**Screening crystals that contain gallium for a wanted band gap**

Goal: among 10 crystals that contain gallium, find one with a band gap of 0.93 eV (tolerance 0.10 eV). Each candidate is calculated separately in the unnamed code at the HSEsol level. All calculations start from structures relaxed with PBE.

For each candidate the table gives the mean atomic mass, which is known beforehand.

```
candidate        structure  mean atomic mass (u)
AlGaIn2N4             P3m1                    48
GaInCdO4               R3m                    52
Al4Ga4Si3GeO20          P1                    27
Ga3SbAs2              P3m1                    80
YScGa2N4                Cm                    41
Ga2AsP                 R3m                    61
Ti2GaNi2P              R3m                    52
LuGa3O6                 Cm                    48
AlGa2In3N6              Cm                    50
GaInAsP         I2_12_12_1                    73
```

Choice of candidate uses a trend from earlier results: among crystals that contain gallium, those with a higher mean atomic mass mostly have a smaller band gap.

First candidate: Ga3SbAs2, with a band gap of 0.00 eV. The result lies below the target. The next candidate therefore has a lower mean atomic mass: GaInAsP, at 73 u, which gives 0.99 eV. That matches. Search done after two runs.